### Selecting a crystal from crystals of four elements by its minimum direct gap

Goal: one of 9 crystals of four elements with a minimum direct gap of 1.25 eV, within 0.10 eV. Candidates are calculated singly with LDA in Quantum ESPRESSO. I took the structures from an earlier relaxation with PBEsol.

The mean atomic mass of all candidates is known beforehand. It is given in the following table.

| candidate | mean atomic mass (u) |
|---|---|
| NaYSO (P3m1) | 40 |
| ScGaSi2O7 (C2) | 26 |
| Y4Sc3GaN8 (P2/m) | 42 |
| MgCdSn2O6 (R3) | 47 |
| Ba2H3NO6 (P-62m) | 32 |
| Rb6CuAuO2 (P-6m2) | 81 |
| KSn2BiO6 (P4/mmm) | 58 |
| ZnBeTeSe (R3m) | 70 |
| ZnCd2SeS2 (P3m1) | 72 |

The choice follows what earlier results show for crystals of four elements, namely that the minimum direct gap tends to fall as the mean atomic mass rises. My first run is for NaYSO, and the result is 3.34 eV. The result is above the target. Next is ZnBeTeSe, with a higher mean atomic mass of 70 u, which gives 1.20 eV. That matches the target of 1.25 eV within the tolerance, and I stop after two runs.